The question here is at which pressure the lattice parameter c of HfTaN2 (P-6m2) reaches 5.422 Å, within 0.001 Å. I answered it with SevenNet-0 calculations in SevenNet. The calculations can only be done at 0, 2, 4, 6 and 8 GPa.

The first calculation is at 4 GPa. The result is 5.430 Å. So far the result is too high. Since pressure usually shortens the lattice parameters, the next setting should be 8 GPa. The run with 8 GPa gives 5.422 Å. This value is close enough to 5.422 Å. No further runs are needed.